At which strain along [001] under uniaxial stress does the volume per atom of Pb2SeS (P4/mmm) reach 27.334 Å³, within 0.030 Å³? We answer this with PBEsol calculations in VASP. The accessible settings are restricted to 0, +1, +2 and +3 %.

The first run, at 0 %, gives 27.096 Å³. With the value too low, the next step follows from physics: stretching a crystal usually gives it more volume. Hence +1 %, giving 27.317 Å³. With this result within tolerance, the search for 27.334 Å³ ends.